For 12 crystals of space group P6_3/mmc I look for a density of 13.90 g/cm³, allowing 0.50 g/cm³. The density is calculated in UPET 0.3.1 with PET-OMat-S, one candidate after another. The table below gives the known mean atomic mass of all candidates.

| candidate | mean atomic mass (u) |
|---|---|
| CoRe3 | 154.4 |
| TaRuN2 | 77.5 |
| TiCo2 | 55.2 |
| LuOs2 | 185.1 |
| NiSb | 90.2 |
| MgBr2 | 61.4 |
| Ta3C2 | 113.4 |
| Sr3ReH7 | 41.5 |
| TiAs | 61.4 |
| GaInO3 | 46.5 |
| LiScTa | 77.6 |
| Ti3SnC2 | 47.7 |

In earlier results for crystals of space group P6_3/mmc, crystals with a higher mean atomic mass mostly had a higher density. I rely on this when picking the next candidate. For GaInO3, the first candidate, the result is 6.43 g/cm³. To bring the value up I take Ta3C2, whose mean atomic mass of 113.4 u is higher. It yields 14.02 g/cm³. This crystal fits 13.90 g/cm³, and it ends the search after two runs.